### Search for the biaxial strain in the (001) plane at which TiSi2C3 (I-4m2) reaches a target bulk modulus

Sought: the biaxial strain in the (001) plane at which TiSi2C3 (I-4m2) has a bulk modulus of 175.5 GPa, within 1.0 GPa. Calculated with PBEsol in Quantum ESPRESSO. Calculations can be run at 0, +1, +2 and +3 % only.

Starting at 0 % gives 199.6 GPa. Because the first run, at the end of the range, already came out too high, the search moves to the remaining side and continues with +1 %: 191.2 GPa.

Taking the last two runs as a straight line, the target falls at about +2.9 %. The closest setting available, +3 %, yields 175.3 GPa. This meets the target within the tolerance. The search ends after three runs.

Each run described above appears in the following table, in chronological order.

```
strain (%),bulk modulus (GPa)
0,199.6
1,191.2
3,175.3
```